Using CP2K 2026.2 with PBE, candidates among 9 films that contain arsenic are calculated one by one until one has an ionisation energy of 5.48 eV, within 0.03 eV. All calculations start from structures relaxed with PBEsol. The table below gives the band gap of the candidates as found in earlier calculations.

| candidate | crystal structure | film | band gap (eV) |
|---|---|---|---|
| Ir2SbAsS2(001) | P2_1 | 17.7 Å | 0.461 |
| AlGa4As5(100) | Imm2 | 8.1 Å | 1.025 |
| Al3In2AsP4(100) | Imm2 | 8.0 Å | 1.419 |
| Al2SbAs(11-20) | P3m1 | 4.2 Å | 1.706 |
| Al3Ga2As3P2(11-20) | R3m | 4.0 Å | 1.879 |
| AlAuAsBr(010) | Cc | 22.8 Å | 1.663 |
| BaZn2AsP(101) | – | 8 Å, P at the surface | 0.712 |
| Ga3Sb2As(11-20) | P3m1 | 4.2 Å | 1.117 |
| Ga2InAs2P(100) | Imm2 | 8.1 Å | 1.083 |

Choice of candidate uses a trend from earlier results: among films that contain arsenic, those with a larger band gap mostly have a higher ionisation energy.

Starting with Al3Ga2As3P2(11-20), the ionisation energy comes out at 5.70 eV. Since the value is too high, a crystal with a smaller band gap is chosen next. This is AlAuAsBr(010), with 1.663 eV, and it gives 5.24 eV. A straight line through the last two results puts the target at a band gap of about 1.776 eV. Nearest among those left is Al2SbAs(11-20) (1.706 eV), which gives 5.55 eV. Nothing found. The rule and the results so far put the wanted band gap between 1.663 eV and 1.706 eV. No candidate left untried lies in that window. Nearest was Al2SbAs(11-20), at 5.55 eV.